# Which of the crystals that contain tellurium has the elastic constant C13 we want?

Which of 14 crystals that contain tellurium has an elastic constant C13 of 83.3 GPa, within 2.0 GPa? I calculate the elastic constant C13 with SevenNet-l3i5 in SevenNet 0.13.0, one candidate at a time.

From earlier calculations I already know the volume per atom of every candidate:

```
candidate    structure  volume per atom (Å³)
MgMn2Te3         P-3m1                  25.2
In2TeO2         I4/mmm                  17.4
Be2Cd3Te5          R3m                  31.0
ZnCoTeO            R3m                  16.2
Na4ZnTe2Cl2     I4/mmm                  27.7
Zn4TeSeS2        P-4m2                  23.3
GaHgSbTe           R3m                  33.2
ZnPbTe2           P3m1                  37.0
Mg2Zn3TeSe4        R3m                  26.2
Mn4Hg2TeSe5       P3m1                  28.5
TaCuAg2Te4       P-42m                  32.5
Sc2TeO2         I4/mmm                  17.2
MnCdTe2            R3m                  34.1
Zn4Te2SeS       P4/mmm                  21.4
```

I choose the candidates using a trend from earlier results: among crystals that contain tellurium, the elastic constant C13 is mostly lower where the volume per atom is larger.

I begin the search with Na4ZnTe2Cl2 and obtain 8.1 GPa. The result is below the target. I therefore choose ZnCoTeO, with a smaller volume per atom of 16.2 Å³, and get 83.5 GPa. The result for ZnCoTeO is 83.5 GPa, which meets the target. I stop here after two runs.